**Finding the strain along [110] under uniaxial stress at which VAl3 (I4/mmm) reaches a chosen mean nearest-neighbour distance**

Our question concerns VAl3 (I4/mmm): what strain along [110] under uniaxial stress brings its mean nearest-neighbour distance to 2.6203 Å, give or take 0.0030 Å? To find out, we run PBEsol calculations in the unnamed plane-wave code. Keep in mind that runs are available only at -2.4, -1.6, -0.8 and 0 %, so the answer has to be one of these values.

We begin with a run at 0 %, which gives 2.6433 Å. Our current result is too high, and we know that stretching a crystal usually moves its atoms apart. This tells us which side of the range to search, and the next run, with −1.6 %, gives 2.6010 Å. Fitting a straight line through the last two runs, we expect the target at about −0.87 %, so the next run is at −0.8 %, the nearest possible setting. It gives 2.6222 Å. That meets the target of 2.6203 Å: at −0.8 % the value is 2.6222 Å, and the search ends after three runs.